We want to know the strain along [110] under uniaxial stress at which HfSiTe (P4/nmm) has a transverse strain of 1.41 %, to within 0.20 %. The runs below were done with PBE+D3(BJ) in VASP. Keep in mind that runs exist for -3, -1.5, +1.5 and +3 % only.

The first run, at +1.5 %, gives -0.72 %.

The value so far is too low. Since a crystal that is stretched in one direction usually shrinks across it, the next run moves to -1.5 %, which gives 0.66 %.

Drawing a straight line through the last two results, we expect the target at about -3.1 %. The run at -3 %, the nearest setting we can use, gives 1.30 %.

This meets the target within the tolerance. In total the search took three runs.